**Minimum direct gap of ZrO2 (P2_1/c) as a function of biaxial strain in the (001) plane**

Sought here is the biaxial strain in the (001) plane at which ZrO2 (P2_1/c) attains a minimum direct gap of 3.93 eV, within 0.02 eV, as calculated with PBEsol in VASP 6.6.1. For this search, the permitted settings are -3, -1.5, 0, +1.5 and +3 % and no others.

With the first setting, 0 %, the value is 3.63 eV. Too low so far. A single run cannot show the direction, so the next run is at +3 %, which gives 3.53 eV. Turning the other way, to -1.5 %, yields 3.68 eV. Moving further in the same direction, to -3 %, yields 3.93 eV. The target of 3.93 eV is met within the tolerance, and no further runs are needed.